Goal: a mean nearest-neighbour distance of 2.115 Å for FeCoB (Ima2), within 0.001 Å, by adjusting the biaxial strain in the (001) plane. All runs use PBEsol in the unnamed plane-wave code. Calculations can be run at -0.75, 0, +0.75 and +1.5 %, but not at values in between or beyond these.

At -0.75 %, the first calculation yields 2.099 Å.

The value so far is too low. Since stretching a crystal usually moves its atoms apart, I moved to 0 %, which gave 2.104 Å.

The straight line through the last two results crosses the target at about +1.65 %. At the nearest setting, +1.5 %, I get 2.114 Å.

This result is close enough to the target of 2.115 Å, and I end the search after three runs.